Tuning the maximum zone-centre phonon frequency without LO shift of B2PN (R3m) through the biaxial strain in the (0001) plane

I ask at which biaxial strain in the (0001) plane the maximum zone-centre phonon frequency without LO shift of B2PN (R3m) reaches 964.10 cm⁻¹, within 1.00 cm⁻¹, and answer this with PBE calculations in VASP 6.6.1. The settings available to me were 0, +1, +2 and +3 %, and I have no results in between.

I start at 0 % and obtain 970.98 cm⁻¹.
My first result, obtained at one limit of the settings, exceeded the target. With only one direction left to explore, I ran +2 % next and obtained 957.46 cm⁻¹.
A linear estimate from the last two points gives about +1.0 %. I therefore run at +1 %, the nearest available setting, and get 963.82 cm⁻¹.
This matches the target of 964.10 cm⁻¹ within the tolerance, so I stopped the search after three runs.